## A beginner's guide to choosing among point defects in crystals that contain titanium by change in volume per atom

The task is to pick, from 14 point defects in crystals that contain titanium, the one whose change in volume per atom is -0.622 % within 0.080 %. We work through the candidates one by one, using r2SCAN+D3(BJ) in VASP.

The table below lists the distance to the site's neighbours of each candidate, taken from earlier calculations.

| candidate | crystal structure | defect | mean distance to neighbours (Å) |
|---|---|---|---|
| TiPtTe2Se2 | P-3m1 | Al-doped, cell of 24 atoms | 2.70 |
| TiSeS | P-3m1 | Cl-doped, cell of 24 atoms | 2.55 |
| TiSnSe4 | P3m1 | Sb-doped, cell of 24 atoms | 2.83 |
| TiS2 | CdI2 type | Al-doped, cell of 27 atoms | 2.40 |
| TiMoSe2S2 | P3m1 | 12.5% As | 2.53 |
| Hf2TiTe2Se4 | P3m1 | 12.5% Br | 2.76 |
| TiSnSe2S2 | P3m1 | As-doped, cell of 24 atoms | 2.67 |
| HfTi4Se5S5 | P3m1 | 6.67% As | 2.52 |
| ZrHf2TiSe8 | P-3m1 | 12.5% Bi | 3.15 |
| TiMoS4 | P-6m2 | Cl-doped, cell of 24 atoms | 2.49 |
| TiSn2Se3S3 | P3m1 | 12.5% Bi | 2.74 |
| ZrTiS4 | P-3m1 | Nb-doped, cell of 24 atoms | 2.47 |
| Zr2TiVS8 | P-3m1 | As-doped, cell of 36 atoms | 2.56 |
| TiSnSe3S | Pm | 25% Sc | 2.67 |

Among point defects in crystals that contain titanium, earlier results show that the change in volume per atom is mostly larger when the distance to the site's neighbours is larger. This guides our choice of candidate. We start with ZrHf2TiSe8 with 12.5% Bi. The calculation gives 1.969 %. Too high. The next candidate should have a smaller distance to the site's neighbours, so we take Al-doped TiPtTe2Se2, at 2.70 Å, and get 1.105 %. The result is above the target. Following the rule of thumb, we move to a smaller distance to the site's neighbours and choose Al-doped TiS2 (2.40 Å), which gives -0.969 %. From a linear estimate through the last two points, the target lay near a distance to the site's neighbours of 2.45 Å. The nearest candidate left was Nb-doped ZrTiS4, with 2.47 Å. Its result was -2.557 %. This is a reminder that a rule of thumb can fail: Nb-doped ZrTiS4 took us further from the target. The distance to the site's neighbours is not the only factor, so we keep searching. Since the value falls short, we look for a larger distance to the site's neighbours. TiSnSe3S with 25% Sc has 2.67 Å, and its result is 0.411 %. If the distance to the site's neighbours and the result were linked by a straight line, the target would sit at about 2.60 Å. We choose As-doped Zr2TiVS8, whose distance to the site's neighbours of 2.56 Å is closest, and get -0.615 %. This is within the tolerance of the target, so this crystal is the one we were looking for.